This section looks for the pressure at which NaBr (rock salt) has a band gap of 6.802 eV. A deviation of 0.020 eV is allowed. The calculations use G0W0@PBE in ABINIT 10.8.3. Before these calculations, all structures were relaxed with r2SCAN. Results can be computed for 0, 1.5, 3 and 4.5 GPa, but not for any other setting.

The search begins at 0 GPa. Here the result is 6.621 eV. The first result, taken at the outermost setting, was under the target. The search can only move one way from there, so 1.5 GPa followed, giving 6.806 eV. This is within the tolerance. The search is complete.